Candidate selection for a required band gap among crystals that contain indium

This memo sets out a search among 12 crystals that contain indium for a band gap of 0.5 eV within 0.1 eV, calculating one candidate at a time with PBEsol in CP2K. Before these calculations, all structures had been relaxed using r2SCAN.

The following table gives the known mean atomic mass for every candidate.

```json
[
  {"candidate": "LaMgInO4 (I4mm)", "mean atomic mass (u)": 48.86},
  {"candidate": "GaIn5N6 (Amm2)", "mean atomic mass (u)": 60.66},
  {"candidate": "MgIn4HgS8 (F-43m)", "mean atomic mass (u)": 67.19},
  {"candidate": "AlGa2InP4 (R3m)", "mean atomic mass (u)": 50.64},
  {"candidate": "Sr2TaInO6 (I4/m)", "mean atomic mass (u)": 56.70},
  {"candidate": "InPbAsSe (R3m)", "mean atomic mass (u)": 118.98},
  {"candidate": "Al3InBi3As (Cm)", "mean atomic mass (u)": 112.20},
  {"candidate": "Al2In3As3P2 (R3m)", "mean atomic mass (u)": 68.51},
  {"candidate": "In2Ni3Sn (P6/mmm)", "mean atomic mass (u)": 87.40},
  {"candidate": "Sc4InN5 (Immm)", "mean atomic mass (u)": 36.47},
  {"candidate": "AlGa2In3P6 (Pm)", "mean atomic mass (u)": 58.06},
  {"candidate": "Cs2InAgCl4F2 (I4/mmm)", "mean atomic mass (u)": 66.83}
]
```

The selection draws on earlier results for crystals that contain indium, in which a higher mean atomic mass has mostly been accompanied by a smaller band gap.

First candidate: InPbAsSe, giving a band gap of 0.2 eV. The value falls short of the target. We therefore moved to Al3InBi3As, whose mean atomic mass is lower at 112.20 u, and obtained 0.0 eV. Contrary to the rule of thumb, Al3InBi3As took the value further from the target, which shows that more than the mean atomic mass is involved. Next comes In2Ni3Sn, chosen for its lower mean atomic mass of 87.40 u because the last result was too low, and it yields 0.0 eV. Next comes Al2In3As3P2, chosen for its lower mean atomic mass of 68.51 u because the last result was too low, and it yields 0.6 eV. This crystal meets the requirement, and no further candidates need checking.